We search 9 crystals of space group Pm-3m for a shear modulus of 21.71 GPa, allowing a tolerance of 3.00 GPa. Each candidate is treated individually with MACE at the MACE-MPA-0 level. The mean nearest-neighbour distance of each candidate, known from earlier calculations, is listed below.

| candidate | mean nearest-neighbour distance (Å) |
|---|---|
| Co3HgC | 2.08 |
| TiIn3N4 | 2.32 |
| AlCo3C | 2.01 |
| ZrIn3N4 | 2.36 |
| HfIn3N4 | 2.35 |
| CeB6 | 1.83 |
| Ge4Se3S | 2.81 |
| BaCd3S4 | 2.91 |
| Hf4C3N | 2.30 |

Earlier results for crystals of space group Pm-3m show that those with a larger mean nearest-neighbour distance mostly have a lower shear modulus. This tendency guides the choice of candidates.

1. We begin with Hf4C3N, for which the shear modulus comes out as 216.16 GPa.
2. With the result too high, Ge4Se3S is selected for its larger mean nearest-neighbour distance (2.81 Å). Its calculated value is 33.61 GPa.
3. A straight line through the last two results places the target at a mean nearest-neighbour distance of about 2.84 Å. Among the remaining candidates, BaCd3S4 (2.91 Å) comes closest and gives 22.90 GPa.

Accordingly, this is the crystal in question, and the search ends here.